### Finding the biaxial strain in the (0001) plane that gives SiC (P3m1) a chosen strain normal to the plane

We want the biaxial strain in the (0001) plane that brings the strain normal to the plane of SiC (P3m1) to 0.146 %, to within 0.030 %. Calculations with PBE+D3(BJ) in CP2K are used to find it. In this workflow the setting can take the values -1.5, -0.75, +0.75 and +1.5 % and nothing in between.

We start at +1.5 % and obtain -0.268 %.

The next run uses -0.75 %. It was chosen because the value so far is too low and because a crystal that is stretched in a plane usually gets thinner across it. The result is 0.142 %.

With that, the target is reached within the tolerance and the workflow stops.